There are 8 crystals of the CsCl type that contain copper to choose from, and the goal is a density of 13.549 g/cm³ within 0.300 g/cm³. Candidates are calculated in turn with PBE in VASP 6.6.1.

The table below gives the known mean atomic mass of each candidate.

| candidate | mean atomic mass (u) |
|---|---|
| TiCu | 56 |
| ZrCu | 77 |
| CuW | 124 |
| TaCu | 122 |
| ZnCu | 64 |
| CuPd | 85 |
| CuRu | 82 |
| YCu | 76 |

Earlier results for crystals of the CsCl type that contain copper show that those with a higher mean atomic mass mostly have a higher density. That guides the choice of the next candidate.

First up is CuRu. Its density comes out at 10.572 g/cm³. That is too low, so the next pick has a higher mean atomic mass: TaCu, with 122 u. It gives 13.353 g/cm³. That result is within the tolerance of the target, so this is the crystal the search was after.